At which pressure does MnCo2 (CdI2 type) attain a Fermi velocity of 3.04 ×10⁵ m/s (tolerance 0.01 ×10⁵ m/s)? This is addressed with LDA calculations performed in VASP 6.6.1. Calculations are available only at the following settings: 0, 2.5, 5 and 7.5 GPa.

At 2.5 GPa, the initial calculation yields 2.98 ×10⁵ m/s. Too low. To determine the trend, a second run is made at 5 GPa, yielding 3.01 ×10⁵ m/s. A linear fit to the two most recent results places the target near 7.5 GPa. At 7.5 GPa, the nearest setting available, the result is 3.04 ×10⁵ m/s. With this result inside the tolerance, the search concludes after three runs.